Which of 11 crystals of space group P-3m1 has a volume per atom of 23.5 Å³, within 0.7 Å³? Candidates are calculated one after another with PBE+D3(BJ) in VASP.

Known values of mean atomic mass for all candidates are listed below.

| candidate | mean atomic mass (u) |
|---|---|
| Re2SeS3 | 91.3 |
| ZrSb2H2O6 | 39.3 |
| MgB2Cl8 | 30.0 |
| TiReS4 | 60.4 |
| MoTeS | 85.2 |
| Li2Ag4O3 | 54.8 |
| HfSnSe2S2 | 86.5 |
| SnPb3I8 | 146.3 |
| ZrHfSe4 | 97.6 |
| GaInTe2 | 109.9 |
| Sb2Se3 | 96.1 |

The choice is guided by earlier results for crystals of space group P-3m1: those with a higher mean atomic mass mostly have a larger volume per atom.

For ZrHfSe4, the first candidate, the calculation gives 24.3 Å³. Too high a value calls for a lower mean atomic mass. The candidate Sb2Se3, with 96.1 u, is calculated next and gives 27.0 Å³. The result for Sb2Se3 moved away from the target, against the rule of thumb, so the mean atomic mass is not all that counts. With the result too high, HfSnSe2S2 is chosen for its lower mean atomic mass of 86.5 u. It returns 23.3 Å³. Here the crystal that was looked for is found, and no further candidates are needed.